Calculations with MACE-MPA-0 in MACE 0.3.16, made for one candidate at a time, are to find which of 15 crystals of four elements has a longitudinal speed of sound of 2.9 km/s, within 0.2 km/s. Previous calculations provide the mean nearest-neighbour distance for all candidates.

| candidate | mean nearest-neighbour distance (Å) |
|---|---|
| TaWSi2Ge2 (P4/mmm) | 2.6556 |
| Ga2In2SbP3 (Amm2) | 2.5011 |
| ZrHfCN (P-6m2) | 2.3046 |
| Si2GeSnO8 (Imm2) | 1.8152 |
| Ni2Pd2Si3Ge (Pm) | 2.3769 |
| ZnCdHgTe3 (P3m1) | 2.7845 |
| Lu2ScNbO7 (Cm) | 1.9784 |
| FeNiPdPt (Pmm2) | 2.6481 |
| Mn2CoNiP2 (Pmn2_1) | 2.2469 |
| MgZn2CdO4 (Cm) | 2.0178 |
| Rb3KSn2I12 (P1) | 3.1004 |
| Al4SbAs2P (Pmm2) | 2.4692 |
| NaTiTa2O6 (Fm-3m) | 2.1586 |
| Ga6As3P2N (P3m1) | 2.3185 |
| Zr2TiNbSi4 (Pm) | 2.5374 |

Previous results for crystals of four elements show mean nearest-neighbour distance and longitudinal speed of sound mostly moving in opposite directions, those with a larger mean nearest-neighbour distance having a lower longitudinal speed of sound. This guides the selection.

The first candidate is MgZn2CdO4, whose longitudinal speed of sound comes out as 5.4 km/s.

Since the value is too high, Zr2TiNbSi4 is chosen next for its larger mean nearest-neighbour distance of 2.5374 Å. It yields 7.3 km/s.

The value for Zr2TiNbSi4 departs from the target, which the rule of thumb did not predict. The mean nearest-neighbour distance is thus not all that counts, and the search proceeds. To bring the value down, a crystal with a larger mean nearest-neighbour distance is needed. Rb3KSn2I12, with 3.1004 Å, gives 1.7 km/s.

The value falls short of the target, so the search moves to a smaller mean nearest-neighbour distance, taking ZnCdHgTe3 (2.7845 Å). Its result is 3.0 km/s.

With this result the search is complete after four runs, and this crystal is the one sought.